# Biaxial strain in the (0001) plane as a means of setting the strain normal to the plane of WN (WC type)

At which biaxial strain in the (0001) plane does the strain normal to the plane of WN (WC type) come to -1.2 %, to within 0.2 %? Calculations with PBE in GPAW are used to answer this. Calculations are available only at the following settings: -3, -1.5, +1.5 and +3 %.

The search begins at -3 %, where the result is 2.3 %. So far the result is too high. It is known that a crystal that is stretched in a plane usually gets thinner across it. The search therefore moves to +1.5 %, which yields -1.1 %. This is close enough to the target of -1.2 % to satisfy the tolerance. The search therefore ends, having required two runs.